I looked for the biaxial strain in the (001) plane that brings the minimum direct gap of NaSrHfNbO6 (F-43m) to 2.295 eV, within 0.010 eV, using PBEsol in SIESTA. The structures themselves come from an earlier relaxation with r2SCAN, not with the method used here. For reference, the setup only allows runs at 0, +1, +2 and +3 %.

At 0 %, the first calculation comes out at 2.369 eV. That first value was too high, and because it came from the setting at the edge of the range, there's just one direction left to try. +1 % came next and gave 2.315 eV. That moved the right way but not far enough, so the next run is further on, at +2 %. It gives 2.261 eV. The target of 2.295 eV falls between the results for +1 % and +2 %, two neighbouring settings, yet neither one is close enough. +1 % comes nearest at 2.315 eV. Interpolating linearly between them puts the target at roughly +1.4 %.